**Selecting from films with (10-10) faces by surface energy**

Which of the 11 films with (10-10) faces has a surface energy of 2.3 J/m², within 0.1 J/m²? We calculate the surface energy of one candidate after another with r2SCAN in VASP 6.6.1.

Each candidate has already had its mean nearest-neighbour distance calculated, and these earlier results are summarised below.

| candidate | crystal structure | film | mean nearest-neighbour distance (Å) |
|---|---|---|---|
| AlGa5N6(10-10) | P31m | 4.8 Å | 1.8610 |
| TiMoC2(10-10) | R-3m | 4.4 Å | 1.9837 |
| ScAgGe(10-10) | P-62m | 13.8 Å | 2.6888 |
| Ta2C(10-10) | CdI2 type | 5.4 Å | 2.1197 |
| HfNi2Sb(10-10) | P6_3/mmc | 7.2 Å | 2.4250 |
| NbW2(10-10) | CdI2 type | 7.8 Å | 2.6028 |
| NbMo2(10-10) | P-3m1 | 3.9 Å | 2.4527 |
| HfN(10-10) | NiAs type | 10.8 Å | 2.2161 |
| Sr(10-10) | hcp | 7.2 Å | 4.1475 |
| Cs3BrCl2(10-10) | P-3m1 | 8.6 Å | 3.2896 |
| PtSn(10-10) | NiAs type | 7.1 Å | 2.6869 |

Among films with (10-10) faces, a larger mean nearest-neighbour distance has mostly gone together with a lower surface energy in earlier results. This trend, which we apply only within films with (10-10) faces, guides our choice.

For the first candidate, Cs3BrCl2(10-10), the calculation gives 0.3 J/m². That is too low, so the next candidate should have a smaller mean nearest-neighbour distance: HfN(10-10), with 2.2161 Å, which gives 2.2 J/m². We have therefore found the crystal in question and can stop here.